### The ionisation energy of Tl2O (R-3m) as a function of number of layers

We seek the number of layers that brings the ionisation energy of Tl2O (R-3m) to 5.000 eV. The tolerance is 0.002 eV. Calculations use HSE03 in VASP. Before these calculations, all structures had been relaxed with r2SCAN+D3(BJ). Calculations are available only at 1, 2, 3 and 4 layers.

Run one uses 1 layer and gives 5.091 eV.

The search began at an end of the available settings. That result exceeds the target. The next candidate is 3 layers, on the only side left. It yields 5.000 eV. It matches the target of 5.000 eV within the tolerance. No further runs are needed.